For InSe (P-6m2), the biaxial strain in the (0001) plane is sought at which the in-plane stress comes to -2.735 GPa, with a tolerance of 0.200 GPa. The runs are LDA calculations performed in SIESTA. The available runs are restricted to -3, -1.5, +1.5 and +3 %, and no intermediate settings can be computed.

Starting at -1.5 %, the calculation returns -1.304 GPa. The current value is too high. It is known that more stretching needs more tensile stress. The search therefore moves to -3 %, which yields -2.751 GPa. Since this is within the tolerance, the search terminates here, having required two runs. If the runs are interpolated, exactly -2.735 GPa is reached at roughly -2.98 %.